## Finding a crystal with a set effective electron mass among crystals that contain lithium

Which of 8 crystals that contain lithium has an effective electron mass of 0.70 mₑ, within 0.03 mₑ? We calculate the effective electron mass one candidate at a time with TPSS in VASP 6.6.1. Before these calculations, the structures were relaxed with PBEsol. The table below lists the minimum direct gap for each candidate, taken from earlier calculations.

| candidate | minimum direct gap (eV) |
|---|---|
| Li3BiO4 (Pmn2_1) | 1.5 |
| Li2NbBiO6 (R-3) | 1.9 |
| Li2TaNbO6 (R-3) | 3.1 |
| Li3SbO4 (Pmn2_1) | 2.9 |
| Li2TaPO6 (R3) | 4.2 |
| LiClO3 (P2_1/m) | 5.3 |
| Li2TaSbO6 (R3) | 3.7 |
| KLiTa2O6 (R32) | 2.7 |

For crystals that contain lithium, earlier results show that the effective electron mass is mostly larger where the minimum direct gap is larger. We let this guide the search. Candidate one: Li3SbO4. Result: 0.53 mₑ. The result is below the target, which points to a crystal with a larger minimum direct gap. For Li2TaNbO6, with a minimum direct gap of 3.1 eV, the value obtained is 0.62 mₑ. Because the result is too low, Li2TaSbO6 is calculated next. Its minimum direct gap of 3.7 eV is larger, and it yields 0.70 mₑ. The value is within the tolerance, so the search ends with this crystal after three runs.